The task: find the strain along [1-100] under uniaxial stress that gives Al2Ga2Cu7 (P-6m2) a density of 6.979 g/cm³, within 0.006 g/cm³. We calculate with PBE in GPAW. Only a fixed set of settings is available: 0, +1, +2 and +3 %.

We begin with 0 %. This gives 7.023 g/cm³. Our current result is too high. Because stretching a crystal usually lowers its density, we choose +2 % next. That run gives 6.963 g/cm³.

A straight line through the last two runs reaches the target at about +1.5 %. The nearest available setting is +1 %. It gives 6.991 g/cm³. Two neighbouring settings, +1 % and +2 %, enclose the target of 6.979 g/cm³. Still, both results miss the tolerance, and no setting lies between them. We take +1 % as the closest, at 6.991 g/cm³. The straight-line estimate for the target is about +1.4 %.